The search covers 12 crystals of space group P3m1 that contain nitrogen. Target: a bulk modulus of 133.8 GPa, within 4.0 GPa. Each candidate is calculated in turn, with PBE in Quantum ESPRESSO 7.5.

Earlier calculations give the formation energy of each candidate:

```
candidate  formation energy (eV/atom)
YScAlN3                        -1.471
YScGaN3                        -1.139
MgSiN2                         -0.822
HgSiPN                          0.156
MgSnN2                         -0.224
MgGeN2                         -0.369
YAlIn2N4                       -0.564
GaIn2N3                        -0.036
ScAlIn2N4                      -0.644
Al2InP2N                       -0.263
ScInN2                         -0.785
ZnSiN2                         -0.450
```

Earlier results for crystals of space group P3m1 that contain nitrogen show a trend. Those with a higher formation energy mostly have a lower bulk modulus. This guides the choice.

MgSnN2 is calculated first. It gives 113.1 GPa. That is too low. The next candidate has a lower formation energy: YAlIn2N4, at -0.564 eV/atom. It gives 127.2 GPa. The linear estimate calls for a formation energy near -0.723 eV/atom. The closest remaining candidate is ScInN2, with -0.785 eV/atom. The result is 130.0 GPa. This is the crystal that was looked for. The search took three runs.